**Picking a crystal by its minimum direct gap: a look at crystals that contain oxygen**

We are looking for a crystal with a minimum direct gap of 3.4 eV, within 0.1 eV, among 12 crystals that contain oxygen. The minimum direct gap of each candidate is calculated with r2SCAN in GPAW, one by one.

Earlier calculations already give the mean nearest-neighbour distance of each candidate, as listed below.

\begin{tabular}{lrr}
\hline
candidate & structure & mean nearest-neighbour distance (Å) \\
\hline
AlCuO2 & R-3m & 1.88 \\
PbSO3 & P2\_1/m & 1.75 \\
ZrTiGe2O6 & P4mm & 1.97 \\
SrLi2Ta2O7 & I4/mmm & 2.03 \\
ZrHf2O6 & Immm & 2.19 \\
RbAgO & I4/mmm & 2.31 \\
MgO & CsCl type & 2.27 \\
TiPbSO2 & P4/mmm & 2.24 \\
AlAsO4 & I-4 & 1.70 \\
MgSnB2O6 & R-3 & 1.52 \\
CsKHfH6O6 & R3 & 1.30 \\
ZnCO3 & R-3c & 1.45 \\
\hline
\end{tabular}

Past results for crystals that contain oxygen point the way, since a larger mean nearest-neighbour distance in these crystals has mostly come with a smaller minimum direct gap.

First up is TiPbSO2, and its minimum direct gap is 0.4 eV. The result is below the target, so we turn to a crystal with a smaller mean nearest-neighbour distance, namely MgSnB2O6 (1.52 Å), which gives 4.9 eV. Drawing a straight line through the last two points suggests a mean nearest-neighbour distance of roughly 1.76 Å. The nearest remaining candidate is PbSO3 (1.75 Å), which gives 3.7 eV. The linear estimate from the last two results is a mean nearest-neighbour distance of about 1.81 Å. That makes AlCuO2, with 1.88 Å, the nearest remaining match, and it gives 2.9 eV. Here the search runs out of options. The results and the rule behind the search agree that the mean nearest-neighbour distance should lie between 1.75 Å and 1.88 Å, and no candidate we have not yet tried comes within those bounds. For comparison, PbSO3 got closest, at 3.7 eV.